### Screening crystals of four elements for a given maximum zone-centre phonon frequency without LO shift

This section looks for a maximum zone-centre phonon frequency without LO shift of 581.66 cm⁻¹, within 30.00 cm⁻¹, among 12 crystals of four elements. We compute the maximum zone-centre phonon frequency without LO shift of each candidate separately, with MACE-MPA-0 in MACE 0.3.16. The following table lists the mean nearest-neighbour distance of the candidates. All values come from earlier calculations.

```
candidate	mean nearest-neighbour distance (Å)
MgPbSeC (R3m)	2.3622
Li2TaNbO6 (Fm-3m)	2.1497
Hf2TiVO8 (P-42m)	1.9280
Zr2HfTiSe8 (P-42m)	2.6009
LiNb2AlO6 (Pmm2)	1.9053
HfW3Mo2N6 (P-3m1)	2.1928
CdGe2SnO7 (C2)	1.8349
LuNbSi2O8 (I-4m2)	1.7288
Ti2AgSbO6 (R3)	1.9785
NaLuTi2O6 (Amm2)	1.9627
Nb2VCN2 (I4mm)	2.1131
MnInAgPd (F-43m)	2.8240
```

The choice follows a trend seen in earlier results for crystals of four elements. Those with a larger mean nearest-neighbour distance mostly have a lower maximum zone-centre phonon frequency without LO shift. The first candidate is NaLuTi2O6. Its maximum zone-centre phonon frequency without LO shift comes out at 798.80 cm⁻¹. This lies above the target. We therefore try HfW3Mo2N6, whose mean nearest-neighbour distance is larger, at 2.1928 Å. Its result is 600.69 cm⁻¹. The crystal matches the target within the tolerance. The search ends.